This search goes through 13 crystals of space group P3m1 until one reaches a minimum direct gap of 1.600 eV within 0.090 eV. Calculations use r2SCAN+D3(BJ) in the unnamed code, one candidate at a time.

The formation energy of each candidate is known from earlier calculations:

```
candidate    formation energy (eV/atom)
Zn4Hg4SeS7                      -0.5876
Al8Se5S3                        -0.8968
Al4Se3S                         -0.8676
Ga3InS4                         -0.7936
SbAs5Te7Se2                     -0.0190
Ga4TeSeS2                       -0.6380
Hf4PtSe8S2                      -1.3938
GaInP2                          -0.3941
GeSnSe2S2                       -0.3496
In4TeSeS2                       -0.6275
BiTeI                           -0.5339
Ga8Se5S3                        -0.7303
TiSn2SeS5                       -0.8639
```

Among crystals of space group P3m1, a higher formation energy has mostly gone with a smaller minimum direct gap in earlier results. The search uses this to pick candidates.

1. The first candidate is SbAs5Te7Se2, with a minimum direct gap of 0.147 eV.
2. That is too low, so a crystal with a lower formation energy comes next: In4TeSeS2, with a formation energy of -0.6275 eV/atom. It gives 0.616 eV.
3. The result is below the target. We move to a lower formation energy and try Al4Se3S (-0.8676 eV/atom), which gives 2.716 eV.
4. From a linear estimate, the target lies at a formation energy of about -0.7400 eV/atom. Among the candidates left, Ga8Se5S3 is closest with -0.7303 eV/atom, giving 1.601 eV.

This crystal meets the target of 1.600 eV within tolerance, so the search stops.